**Finding the pressure that gives SrCaO2 (R-3m) its target volume per atom**

We want the pressure at which the volume per atom of SrCaO2 (R-3m) comes to 14.915 Å³, give or take 0.040 Å³. Calculations with r2SCAN in the unnamed plane-wave code should tell us. We can run the calculations at 0, 2, 4 and 6 GPa and at no other settings.

First up is 6 GPa, giving 14.656 Å³. So far the result is too low. We know that pressure lowers the volume per atom, so that points to 4 GPa as the next setting. It gives 14.893 Å³. Close enough to the target of 14.915 Å³, so we are done after two runs.